Goal: among 8 crystals that contain zinc, find one whose band gap is 2.39 eV within 0.05 eV. Method: PBE+D3(BJ)+U calculations in VASP, one candidate after another. Before these calculations, the structures had been relaxed with PBE, which is a different method. We already know the mean atomic mass of each candidate. These values are listed here.

| candidate | mean atomic mass (u) |
|---|---|
| Zn2SeS (P-4m2) | 60.4 |
| K2ZnSiSe4 (I-4) | 60.9 |
| ZnO (zinc blende) | 40.7 |
| ZnCd3Se2S2 (Fmm2) | 78.1 |
| Zn3CdSe2S2 (Fmm2) | 66.3 |
| ZnCdSeS (I2_12_12_1) | 72.2 |
| Mg3Zn2O5 (R-3m) | 28.4 |
| ZnS (P6_3mc) | 48.7 |

To decide which candidate to try, we use what is known about crystals that contain zinc. Earlier results show that those with a higher mean atomic mass mostly have a smaller band gap.

Starting with K2ZnSiSe4, we obtain 2.29 eV. To raise the result, we choose a lower mean atomic mass. The candidate Zn2SeS (60.4 u) gives 1.88 eV. Against the expected tendency, Zn2SeS moved the result away from the target. The mean atomic mass alone does not determine the outcome. The search goes on. To raise the result, we choose a lower mean atomic mass. The candidate ZnS (48.7 u) gives 2.36 eV. So the answer is ZnS, with 2.36 eV, found after three runs.